Finding a given minimum direct gap among crystals of space group Pnnm

Search among 9 crystals of space group Pnnm for a minimum direct gap of 2.473 eV (tolerance 0.200 eV). Each candidate run separately, HSE06@PBE in GPAW. Structures relaxed beforehand with r2SCAN. Mean atomic mass of each candidate, already known:

| candidate | mean atomic mass (u) |
|---|---|
| CaI2 | 98 |
| CaCl2 | 37 |
| InS | 73 |
| Cs2O | 94 |
| CdCl2 | 61 |
| OsSb2 | 145 |
| SrCl2 | 53 |
| RuP2 | 54 |
| GaHO2 | 26 |

For crystals of space group Pnnm, earlier results give a trend: where the mean atomic mass is higher, the minimum direct gap is mostly smaller. The choice of candidates follows this.

Run 1, CdCl2: minimum direct gap 4.047 eV.

Above target. The next candidate, Cs2O, has a higher mean atomic mass of 94 u and returns 2.546 eV.

Accepted as the crystal looked for. Total: two runs.